## Search for a target density among crystals of the CsCl type

The density of 9 crystals of the CsCl type is calculated one candidate after another with RPBE in VASP 6.6.1, until one is within 0.30 g/cm³ of 9.71 g/cm³. The mean atomic mass of each candidate is already known and is listed below.

| candidate | mean atomic mass (u) |
|---|---|
| LiHg | 103.77 |
| TiCo | 53.40 |
| ScAl | 35.97 |
| YHg | 144.75 |
| AlNi | 42.84 |
| AlP | 28.98 |
| PbSe | 143.09 |
| InPd | 110.62 |
| ScPt | 120.02 |

Earlier results for crystals of the CsCl type show that those with a higher mean atomic mass mostly have a higher density. This was used to guide the choice. ScPt is calculated first. Its density is 10.77 g/cm³. The value is above the target, and LiHg, with a lower mean atomic mass of 103.77 u, is tried next. It gives 8.61 g/cm³. A straight line through the last two results puts the target at a mean atomic mass of about 112.05 u. Of the candidates left, InPd comes nearest, with 110.62 u, and it gives 9.88 g/cm³. This crystal is therefore the one that was looked for.